**Choice of the pressure for a wanted density in Fe (bcc)**

For Fe (bcc), a density of 7.90 g/cm³ is wanted, within 0.02 g/cm³. The pressure that gives it is found from EAM calculations in LAMMPS. Available settings: 0, 2, 4, 6 and 8 GPa. No other settings can be run.

At 0 GPa, a first value of 7.87 g/cm³ is obtained. 2 GPa is chosen next. The reason is that the current value is too low and pressure raises the density. The run at 2 GPa gives 7.96 g/cm³. The target of 7.90 g/cm³ is bracketed by 0 GPa and 2 GPa. These settings are neighbours, so nothing lies between them. Neither result is within the tolerance. 0 GPa gives the closest value, 7.87 g/cm³. The estimate from a straight line between the two is about 0.7 GPa.